At which share of Hg replaced by Mg does HgTe (zinc blende) have a density of 3.66 g/cm³, to within 0.20 g/cm³? We address this with HSE06 calculations in VASP. Runs were possible only at the settings 0, 25, 50, 75 and 100 %.

The starting point is 75 %. It gives 4.77 g/cm³. The target is lower than this. A second point at 50 % is taken to find the direction. It returns 5.77 g/cm³.

The change made things worse. We therefore go to the other side, at 100 %. It gives 3.75 g/cm³. This is close enough to the target value of 3.66 g/cm³. The search therefore ends.